# BaSr3O4 (Pm-3m): density against biaxial strain in the (001) plane

The biaxial strain in the (001) plane giving BaSr3O4 (Pm-3m) a density of 5.37 g/cm³ (within 0.01 g/cm³) is sought. Each run uses PBEsol in VASP. Runs are available only at -2, -1, 0, +1 and +2 %.

First run at −2 % gives 5.52 g/cm³. −1 % was chosen next because stretching a crystal usually lowers its density and the value so far is too high. It gives 5.44 g/cm³.

A line through the last two results gives about −0.1 %. Nearest setting is 0 %, result 5.37 g/cm³. That meets the tolerance. No further runs needed.